The aim here is to find the biaxial strain in the (0001) plane at which AlNi (R-3m) has a density of 5.66 g/cm³, to within 0.02 g/cm³, using PBEsol in CP2K. The choice is restricted to the settings 0, +1.5, +3 and +4.5 %, since runs are possible at these values only.

We start at +3 %, which gives 5.55 g/cm³.

It is well established that stretching a crystal usually lowers its density. With the current value too low, the sensible next choice is +1.5 %, and it yields 5.67 g/cm³. That meets the target: at +1.5 %, the result is 5.67 g/cm³, after two runs in total.